## Searching crystals that contain silicon for a target Fermi velocity

The Fermi velocity of 9 crystals that contain silicon is not yet known. One with 11.99 ×10⁵ m/s, within 0.30 ×10⁵ m/s, is wanted. They are calculated one at a time with PBEsol in GPAW. The volume per atom of each candidate is known from earlier calculations. The table lists it.

| candidate | structure | volume per atom (Å³) |
|---|---|---|
| TiCrSiN | R3m | 11.4 |
| NbSi2 | P6/mmm | 14.5 |
| PtSiGe | I-4m2 | 16.8 |
| CrFe2Si | Heusler | 10.7 |
| PtSi | CsCl type | 14.2 |
| FeCo2Si | Heusler | 10.8 |
| TiMoSiC | R3m | 12.8 |
| SiGe2 | I4/mmm | 17.4 |
| CdSiCS | P3m1 | 15.4 |

In crystals that contain silicon, volume per atom and Fermi velocity mostly rise together, according to earlier results. So a larger volume per atom points to a higher Fermi velocity. This guides the choice. CrFe2Si goes first and gives 1.04 ×10⁵ m/s. The result is below the target, so a crystal with a larger volume per atom comes next. This is SiGe2, with 17.4 Å³. Its result is 12.04 ×10⁵ m/s. This crystal is the one sought. No further candidates need checking.